## Finding the pressure for a target electronic permittivity in SiO2 (I-42d)

For SiO2 (I-42d), the electronic permittivity depends on the pressure. This search finds the pressure that gives an electronic permittivity of 2.51, within 0.01. The calculations are done with PBE in Quantum ESPRESSO. Runs are possible only at the following settings: 0, 2.5, 5 and 7.5 GPa.

A first calculation is made at 0 GPa. It returns 2.21. An extreme setting was used first. Its result is too low. This leaves the settings on one side only. The workflow selects 2.5 GPa from them and obtains 2.32. A straight line through the last two runs reaches the target at about 6.8 GPa. The nearest available setting is 7.5 GPa. The run at 7.5 GPa gives 2.51. The result is close enough to the target. The search finishes after three runs.

The runs described above are listed below in chronological order.

| pressure (GPa) | electronic relative permittivity |
|---|---|
| 0 | 2.21 |
| 2.5 | 2.32 |
| 7.5 | 2.51 |